Target: a maximum gap near the Fermi level of 0.99 eV, within 0.03 eV. Candidates: 13 point defects in crystals that contain gallium. Method: LDA in CP2K 2026.2, one calculation at a time.

From earlier calculations, the distance to the site's neighbours is known for every candidate. It is listed below.

```
candidate	crystal structure	defect	mean distance to neighbours (Å)
Al2GaIn2Sb5	Cm	16.7% Hg	2.7452
AlGa2In3N6	Cm	16.7% C	2.0575
Al3Ga2As3P2	Cm	25% S	2.4214
AlGa3P4	P-42m	8.33% Si, +2.4% biaxial strain in the (001) plane	2.2850
GaAs	zinc blende	Br-doped, cell of 54 atoms	2.7365
Ga4InP5	R3m	8.33% Zn	2.3344
Al5GaSb6	Cm	5.56% Te	2.7332
Ga3As2P	Pmm2	S-doped, cell of 24 atoms	2.4417
GaAlN2	P3m1	25% Sn	2.1690
GaIn3Te2Se2	P3m1	12.5% I	2.9414
Zn2GaCuS4	I-42m	25% Br	2.6064
Ga3AlAs4	Pmm2	Ge-doped, cell of 32 atoms	2.4846
Al2Ga3InP6	Pmm2	16.7% S	2.3629
```

In point defects in crystals that contain gallium, the maximum gap near the Fermi level is mostly smaller where the distance to the site's neighbours is larger. Earlier results show this, and we use it to choose.

Ge-doped Ga3AlAs4 is calculated first. It gives 0.59 eV. The result is below the target. So the next pick is GaAlN2 with 25% Sn, with a smaller distance to the site's neighbours of 2.1690 Å. It gives 0.98 eV. That is close enough to 0.99 eV. This crystal is the answer.